The task is to find which of 12 point defects in crystals that contain molybdenum has a change in volume per atom of -0.884 %, within 0.200 %. The change in volume per atom is calculated for one candidate at a time with PBE+D3(BJ) in VASP. The table below lists the distance to the site's neighbours of the candidates, taken from previous calculations.

```
candidate,crystal structure,defect,mean distance to neighbours (Å)
MoTeS,P-3m1,8.33% Re,2.687
TaW2MoS8,P-6m2,"As-doped, cell of 36 atoms",2.644
Mo4TeSe5S2,P3m1,"N-doped, cell of 36 atoms",2.012
WMoSe4,P-6m2,"25% Cl, +0.75% biaxial strain in the (0001) plane",2.604
ReMo3S8,Imm2,12.5% Sb,2.745
MoSnSe4,P-6m2,"As-doped, cell of 24 atoms",2.596
VMoSeS3,P3m1,"Bi-doped, cell of 24 atoms",2.632
MoSnSe2S2,P3m1,"Nb-doped, cell of 24 atoms",2.511
TiMoSe4,P-6m2,"Sc-doped, cell of 24 atoms",2.634
W3MoSe4S4,P-6m2,"As-doped, cell of 36 atoms",2.537
ZrMoS4,Pmmn,"Lu-doped, cell of 24 atoms",2.602
W2Mo2TeSe7,P3m1,"In-doped, cell of 36 atoms",2.745
```

The choice is guided by a trend seen in earlier results for point defects in crystals that contain molybdenum: where the distance to the site's neighbours is larger, the change in volume per atom is mostly larger as well.

1. First, In-doped W2Mo2TeSe7 was calculated, giving 2.132 %.
2. The value lies above the target. The next calculation was for As-doped W3MoSe4S4, which has a smaller distance to the site's neighbours (2.537 Å), and the result was -0.516 %.
3. The straight line through the two latest results met the target at a distance to the site's neighbours of about 2.508 Å, and Nb-doped MoSnSe2S2, at 2.511 Å, was the nearest candidate left. It gave -0.808 %.

The result matches the target of -0.884 %, so this is the crystal that was looked for. The search took three runs.